# Tuning the mean nearest-neighbour distance of Cd2PbTe2Se (Imm2) by pressure

At which pressure does the mean nearest-neighbour distance of Cd2PbTe2Se (Imm2) come to 2.7039 Å, within 0.0060 Å? We answer this with calculations using LDA in SIESTA 5.4.2. Runs are possible only at 0, 2, 4 and 6 GPa, and the search therefore stays within this set.

Starting at 0 GPa, we find 2.7608 Å. So far the value is too high. We know that pressure usually brings the atoms closer together. The next run therefore uses 4 GPa and returns 2.6916 Å. Since the results at 0 GPa and 4 GPa bracket the target, we choose 2 GPa, which lies in between, and obtain 2.7229 Å. The search ends without a match. Settings 2 GPa and 4 GPa sit next to each other and their results enclose 2.7039 Å, yet both miss the tolerance. The nearer one is 4 GPa at 2.6916 Å. Interpolating linearly between them gives roughly 3.2 GPa.